**Mean nearest-neighbour distance across crystals of space group Cm**

Using r2SCAN+D3(BJ) in VASP 6.6.1, candidates from 15 crystals of space group Cm are calculated one after the other until one has a mean nearest-neighbour distance within 0.0200 Å of 2.5723 Å. Known mean atomic mass for all candidates:

```
candidate     mean atomic mass (u)
NaLiSi4N6                    18.86
NbW3S8                       75.08
In4Se3S                      91.03
ZrSn3Se8                     89.93
Ga4Se3S                      68.48
BiP5                         60.64
Al4Se3S                      47.11
Ga3InS4                      56.53
AlIn2BiAs2                  102.57
TiSnS4                       49.14
ZrHf2Se5S                    97.24
In6TeSe2S3                   89.22
ZrHf2TeSe4S                 102.64
HfPt2TeSe3S2                110.81
ReMoTe4                     132.09
```

Previous data on crystals of space group Cm link a higher mean atomic mass to a larger mean nearest-neighbour distance in most cases, and that steers which candidate comes next.

First candidate: Ga4Se3S, with a mean nearest-neighbour distance of 2.4058 Å. Since this falls short, a candidate with a higher mean atomic mass is chosen: In4Se3S (91.03 u), which returns 2.5996 Å. A linear estimate from the last two results places the target near a mean atomic mass of 87.85 u. The closest remaining candidate is In6TeSe2S3 (89.22 u), which gives 2.5836 Å. This is the crystal we were looking for, so the search stops here.